Finding a target density among crystals that contain nitrogen

The goal is a density of 9.51 g/cm³, with a tolerance of 0.30 g/cm³. We go through 12 crystals that contain nitrogen one at a time and calculate the density with PBEsol in VASP 6.6.1. Below, each candidate appears with its known mean atomic mass.

| candidate | mean atomic mass (u) |
|---|---|
| Al4P3N (R3m) | 27 |
| YGaInN3 (Cm) | 53 |
| NaH2N (Fddd) | 10 |
| Zr3Ge3N8 (P-6) | 43 |
| Ti5Mo2C3N4 (Imm2) | 37 |
| TiSiN (Pmn2_1) | 30 |
| TaV2N3 (I4/mmm) | 54 |
| MgWN2 (P6_3/mmc) | 59 |
| LaY3Si6N8O6 (Cm) | 33 |
| Ta3V2N5 (Amm2) | 71 |
| InAlN2 (Pmc2_1) | 42 |
| HfTi2N3 (P2/m) | 53 |

The choice follows a trend in earlier results for crystals that contain nitrogen: where the mean atomic mass is higher, the density is mostly higher as well. The first candidate is Al4P3N, with a density of 2.51 g/cm³. To bring the result up toward the target, we choose a higher mean atomic mass: MgWN2 with 59 u, giving 10.17 g/cm³. A straight line through the last two results puts the target at a mean atomic mass of about 56 u. Of the remaining candidates, TaV2N3 comes nearest (54 u) and gives 9.65 g/cm³. That identifies the crystal in question, which ends the search after three runs.